We seek the pressure at which the lattice parameter a of C4S3Cl4 (P-1) comes to 7.09 Å, within 0.03 Å. Each run is a calculation with rVV10 in the unnamed code. Calculations can be run only at the settings 0, 1.5, 3 and 4.5 GPa.

The search starts at 1.5 GPa, where the value is 7.24 Å.

The current value is too high. Since pressure usually shortens the lattice parameters, the setting should move accordingly. The next run uses 3 GPa. Its value is 7.08 Å. The tolerance is satisfied. The search therefore ends.